## What pressure gives Li3VO4 (Pmn2_1) the mean nearest-neighbour distance we are after

The aim was a mean nearest-neighbour distance of 1.8049 Å for Li3VO4 (Pmn2_1), within 0.0010 Å, by adjusting the pressure. All runs were PBEsol calculations in VASP 6.6.1. The calculations can only be run at 0, 3, 6 and 12 GPa.

Starting at 6 GPa, I obtained 1.7794 Å. So far the value had come out too low. As pressure usually brings the atoms closer together, the sensible next step was 3 GPa, and that run gave 1.7916 Å. A straight line through the last two runs reaches the target at about −0.3 GPa. The nearest available setting is 0 GPa, which gave 1.8046 Å. That falls within the tolerance, so no further runs were needed.

The table below gathers all of those runs, in the order they were made.

```
pressure (GPa)  mean nearest-neighbour distance (Å)
6                                            1.7794
3                                            1.7916
0                                            1.8046
```